The biaxial strain in the (001) plane at which K2MgH4 (I4/mmm) has a maximum zone-centre phonon frequency without LO shift of 1191 cm⁻¹ (tolerance 6 cm⁻¹) is determined from a series of PBEsol calculations with the unnamed code. Calculations are available only at 0, +1.2, +2.4 and +3.6 %.

At +3.6 %, the calculation yields 1063 cm⁻¹. Run 1 was placed at a boundary setting and returned a value below the target. All remaining candidates lie on one side of it. The next run, at +2.4 %, returned 1082 cm⁻¹.

Since the change was in the right sense but too small, +1.2 % is tried next, giving 1135 cm⁻¹. A straight line through the last two runs reaches the target at about -0.1 %. The nearest available setting is 0 %, which gives 1192 cm⁻¹. This is within the tolerance of the target, and the search ends.